Which biaxial strain in the (0001) plane gives TiSnS4 (P-3m1) an in-plane stress of −2.6 GPa, within 0.3 GPa? To find out, we calculate the in-plane stress with PBE+D3(BJ) in VASP at several settings. Only the settings -1.6, -0.8, +0.8 and +1.6 % are open to calculation, and no values in between can be tried.

Our first calculation is made at +1.6 %. It gives 2.5 GPa. So far the value is too high. Physics gives a clear hint here: more stretching needs more tensile stress. Following that hint, we move to −0.8 % and obtain −1.4 GPa. A linear estimate from the last two runs puts the target near −1.54 %. The nearest setting we can use is −1.6 %, and it gives −2.8 GPa. That is close enough to the target of −2.6 GPa, so we stop.